## Adjusting share of B replaced by C to reach a target formation energy in LuYIr6B4 (P6/mmm)

At which share of B replaced by C does LuYIr6B4 (P6/mmm) have a formation energy of −0.5614 eV/atom, to within 0.0400 eV/atom? Calculations with SevenNet-l3i5 in SevenNet 0.13.0 are used to answer this. At present, the calculations can be carried out at 0, 25, 50, 75 and 100 % only.

The first run, at 75 %, gives −0.0771 eV/atom. That is too high, and one run does not show which way to go, so a second run follows at 100 %. It gives 0.1053 eV/atom.

A straight line through the last two runs reaches the target at about 9 %. The nearest available setting is 0 %, which gives −0.6792 eV/atom. Next, 25 % is chosen as the setting nearest to 15 %, where a straight line through the last two runs meets the target. It gives −0.4798 eV/atom. At this point the search stops with no setting inside the tolerance. For the neighbours 0 % and 25 % the results enclose −0.5614 eV/atom, and the nearer one is 25 %, with −0.4798 eV/atom. Drawing a straight line between the two results gives about 15 % for the target.